Our goal is to find, among 12 crystals that contain phosphorus, a crystal with an effective electron mass of 0.42 mₑ, to within 0.01 mₑ. The effective electron mass is calculated with PBEsol in Quantum ESPRESSO, one candidate at a time.

Each candidate's minimum direct gap is already known from earlier calculations, and the table collects them:

| candidate | structure | minimum direct gap (eV) |
|---|---|---|
| B2PN | I-42d | 2.210 |
| AlGa5As4P2 | R3 | 0.815 |
| AlGa6As4P3 | R3m | 0.928 |
| In4CdP4Se | R3m | 0.393 |
| BaPH | R3m | 1.022 |
| Sr3PCl3 | Pm-3m | 1.478 |
| Ga3InP4 | P-43m | 1.159 |
| Ga6SbAsP4 | Pm | 0.446 |
| Ga3InAs2P2 | Pmm2 | 0.566 |
| Ca2MgP2H4O10 | P-1 | 5.690 |
| Al8AsP7 | R3 | 0.879 |
| Al3BAs2P2 | Pm | 0.482 |

Earlier results give a useful rule for crystals that contain phosphorus: where the minimum direct gap is larger, the effective electron mass is mostly larger as well. We let this guide the choice.

First up is Al3BAs2P2, with an effective electron mass of 0.36 mₑ.

With the value below the target, BaPH is tried next for its larger minimum direct gap of 1.022 eV. The result is 0.42 mₑ.

So this crystal is the one we wanted, and we are done.